This entry seeks the biaxial strain in the (001) plane at which C (diamond) has an electronic permittivity of 5.91. A deviation of 0.01 is accepted. The runs use PBEsol in the unnamed code. Runs are available only at the following settings: -1.5, 0, +1.5 and +3 %.

The first run, at +3 %, gives 5.97.

The opening run used the extreme setting at one end. Its value lay above the target. The remaining candidates all lie on one side of it. Of these, 0 % comes next. It yields 5.87.

A linear estimate from the last two runs puts the target near +1.2 %. The run is made at +1.5 %, the closest setting. The result is 5.91.

The result matches the target of 5.91 within the tolerance. The search stops after three runs.